Search among crystals that contain platinum for a target density of states near the Fermi level

The question for this part of the work was which of 14 crystals that contain platinum reaches a density of states near the Fermi level of 0.205 states/eV per atom, within 0.020 states/eV per atom. We answered it with HSE06 calculations in the unnamed code, one candidate after another.

The mean nearest-neighbour distance of each candidate is known from earlier calculations and is listed in the table below.

| candidate | structure | mean nearest-neighbour distance (Å) |
|---|---|---|
| NbAl5Pt2 | I4/mmm | 2.584 |
| PtRhSi | half-Heusler | 2.424 |
| Pt4SiGe | P4/mmm | 2.473 |
| MgGa3Pt | I4mm | 2.595 |
| HfAu7Pt | Imm2 | 2.781 |
| In2Pt | antifluorite | 2.773 |
| Pt2Si | P-62m | 2.416 |
| Ta3Pt | Pm-3n | 2.657 |
| PtPb2 | fluorite | 2.917 |
| Pt2W | I4/mmm | 2.729 |
| Pt2B | Pnnm | 2.138 |
| AgPt3 | Cu3Au type | 2.800 |
| Al2PtIr | Heusler | 2.623 |
| PtSn | NiAs type | 2.740 |

For crystals that contain platinum, previous results indicate that the density of states near the Fermi level tends to be higher where the mean nearest-neighbour distance is larger, and the choice of the next candidate followed this trend.

The first candidate was Al2PtIr, whose density of states near the Fermi level came out as 0.501 states/eV per atom. Since the value lay above the target, the next candidate was Pt2Si, which has a smaller mean nearest-neighbour distance of 2.416 Å, and its calculation returned 0.148 states/eV per atom. A straight line through the last two results puts the target at a mean nearest-neighbour distance of about 2.449 Å. Of the remaining candidates, Pt4SiGe comes nearest with 2.473 Å, and it gave 0.197 states/eV per atom. With this result the sought crystal had been found, and no further candidates were examined.